We want the pressure at which WMoTe3Se (P3m1) has a volume per atom of 22.91 Å³, to within 0.08 Å³. The runs use rev-vdW-DF2 in VASP 6.6.1. The available settings are 0, 1, 2 and 3 GPa. There are no runs at any other setting.

First run, at 0 GPa: 24.10 Å³. The value so far is too high. Since pressure lowers the volume per atom, the next setting to try is 1 GPa, on the side that this points to. It gives 23.53 Å³.

A linear estimate from the last two runs gives about 2.1 GPa. The closest available setting is 2 GPa, and it gives 23.08 Å³. Same direction, one step further: 3 GPa, with 22.70 Å³. No available setting hits 22.91 Å³ within the tolerance. The two neighbours 2 GPa and 3 GPa bracket it, and of these 2 GPa is closer, at 23.08 Å³. Linear interpolation between them puts the target at about 2.4 GPa.